In this protocol the share of S replaced by Te is varied until the shear modulus of SrS (rock salt), calculated with PBEsol in Quantum ESPRESSO, matches 30 GPa within 1 GPa. Runs are available at 0, 25, 50, 75 and 100 % and at no other setting.

We begin at 100 %, where the calculation yields 22 GPa. The extreme setting used in the first run produced a value that was too low, which leaves only one side of the range open. The run with 50 % follows and gives 27 GPa. Fitting a straight line to the last two results suggests a setting of about 20 %. The run at 25 %, which is closest to this estimate, gives 30 GPa. With this value inside the tolerance, the search is complete after three runs.

For reference, all runs are summarized below in the order in which they were made.

<table>
<tr><th>share replaced (%)</th><th>shear modulus (GPa)</th></tr>
<tr><td>100</td><td>22</td></tr>
<tr><td>50</td><td>27</td></tr>
<tr><td>25</td><td>30</td></tr>
</table>